So here's the problem: of 10 crystals of the CdI2 type, which one has a density of 3.0 g/cm³, to within 0.2 g/cm³? We'll compute the density one candidate at a time, with PBE in the unnamed plane-wave code.

Here's the mean atomic mass of each candidate, known before we start.

| candidate | mean atomic mass (u) |
|---|---|
| KRu2 | 80.4 |
| Ta2Sn | 160.2 |
| Si2B | 22.3 |
| Sr2Ru | 92.1 |
| Na2Pd | 50.8 |
| MoTe2 | 117.0 |
| Sn2Te | 121.7 |
| WSi2 | 80.0 |
| In2Ge | 100.8 |
| Si2C | 22.7 |

Among crystals of the CdI2 type, a higher mean atomic mass has mostly gone with a higher density in earlier results, so we can use the mean atomic mass as a guide.

Let's begin with MoTe2. Its density is 6.9 g/cm³.

The result is above the target, so we pick a crystal with a lower mean atomic mass, namely Na2Pd at 50.8 u, and get 3.7 g/cm³.

If we draw a straight line through the last two points, the target sits at a mean atomic mass near 36.3 u. The closest remaining candidate is Si2C, at 22.7 u, which gives 3.5 g/cm³.

Too high. We go to a lower mean atomic mass and take Si2B, whose mean atomic mass is 22.3 u. That gives 3.1 g/cm³.

Since the result is within the tolerance of the target value, this is the crystal we wanted.